Calculations with PBEsol in VASP are used to search 8 crystals that contain lutetium for one with an elastic constant C11 of 207.55 GPa, within 7.00 GPa. Only one candidate is calculated at a time. Earlier calculations give the mean nearest-neighbour distance of the candidates, which is tabulated below.

```
candidate              mean nearest-neighbour distance (Å)
LuOs2Si2 (I4/mmm)                                   2.5285
LuInN2 (I4_1/amd)                                   2.3084
LuPtBi (half-Heusler)                               2.8447
LuPdSb (half-Heusler)                               2.7869
Lu2MgGa (Heusler)                                   3.0511
LuYAl2O6 (R3)                                       1.9959
Lu2InN3 (I4/mmm)                                    2.3220
LuScO3 (P-3m1)                                      2.1482
```

The selection is guided by earlier results for crystals that contain lutetium, in which a larger mean nearest-neighbour distance mostly accompanies a lower elastic constant C11.

1. For Lu2MgGa, taken first, the elastic constant C11 comes out as 79.20 GPa.
2. This is too low, so a crystal with a smaller mean nearest-neighbour distance is taken next: LuOs2Si2, whose mean nearest-neighbour distance is 2.5285 Å. It gives 298.76 GPa.
3. Drawing a straight line through the two most recent results places the target near a mean nearest-neighbour distance of 2.7456 Å. The candidate closest to this is LuPdSb (2.7869 Å), which yields 160.73 GPa.

On the basis of the results obtained and the rule used to guide the search, the required crystal is expected to have a mean nearest-neighbour distance between 2.5285 Å and 2.7869 Å. None of the candidates not yet calculated falls within this interval. The closest value found is that of LuPdSb, 160.73 GPa, and the search is therefore ended after three runs.